**A target shear modulus among crystals that contain rhodium**

Which of 10 crystals that contain rhodium has a shear modulus of 70.96 GPa, to within 3.00 GPa? The shear modulus is calculated with r2SCAN in GPAW, one candidate at a time. Each candidate has a known volume per atom from earlier calculations. They are as follows.

```
candidate             volume per atom (Å³)
MgRh (CsCl type)                     14.90
AlRh (CsCl type)                     13.36
LiIn2Rh (Heusler)                    16.95
Rh2Bi (antifluorite)                 19.70
Rh7W (Fm-3m)                         14.10
BaRh2 (cubic Laves)                  20.68
ZnRh (CsCl type)                     13.49
Rh3Pb2Te2 (R-3m)                     22.08
LiLuRhSb (F-43m)                     17.53
Rh2As (antifluorite)                 15.57
```

Among crystals that contain rhodium, a larger volume per atom has mostly gone with a lower shear modulus in earlier results. The search uses this as a guide, within crystals that contain rhodium. Starting with Rh2Bi, the result is 36.19 GPa. That is too low, so next comes a crystal with a smaller volume per atom: LiLuRhSb, at 17.53 Å³. It gives 55.16 GPa. A straight line through the two latest results meets the target at a volume per atom of about 15.72 Å³. Rh2As (15.57 Å³) is the nearest still untried, and it gives 71.20 GPa. This is the crystal in question, and the search ends.